For GaBN2 (Pmm2), the task is to find the pressure at which the lattice parameter b equals 5.8906 Å to within 0.0300 Å. The runs below are rev-vdW-DF2 calculations done in VASP. You may choose only among 0, 1.5, 3 and 4.5 GPa, since no other settings can be run.

The search begins with a run at 3 GPa, which gives 6.0353 Å. To correct a value that is too high, we use the fact that pressure usually shortens the lattice parameters. This leads to 4.5 GPa, and the run gives 5.9021 Å. This is within the tolerance, so the search ends after two runs.